# Picking a crystal from crystals of three elements to match a set effective hole mass

Here I look among 13 crystals of three elements for one with an effective hole mass of 2.66 mₑ within 0.07 mₑ, calculating each candidate in turn with r2SCAN in VASP.

For each candidate I already know the minimum direct gap from earlier calculations:

```
candidate     structure  minimum direct gap (eV)
MgPbP2            I-42d                     0.75
ZnCd2Se3          I-4m2                     1.18
Ga2CdSe4            I-4                     1.93
CaTiO3           I4/mcm                     2.75
NbBiO4             Cmmm                     1.68
Ge2Bi2O7          Fd-3m                     3.50
AlGa4As5             Cm                     1.25
Al5In3As8          P3m1                     1.10
CeTeO      half-Heusler                     0.89
SrSn6N8            Imm2                     2.06
Na2TaO3            C2/m                     1.20
PtSnO4             P2/m                     0.49
SrAs2C             R-3m                     1.02
```

In earlier results for crystals of three elements, the effective hole mass is mostly larger when the minimum direct gap is larger. This tells me which candidate to try. I begin with Na2TaO3 and get an effective hole mass of 1.83 mₑ. Since that falls short, I pick Ga2CdSe4, with the larger minimum direct gap of 1.93 eV. Its result is 0.36 mₑ. With Ga2CdSe4 I went further from the target, contrary to the rule of thumb. The minimum direct gap alone does not decide the matter, and I go on. To bring the value up I need a larger minimum direct gap, so I calculate Ge2Bi2O7 (3.50 eV) and find 2.69 mₑ. This is the crystal I was looking for, found after three runs.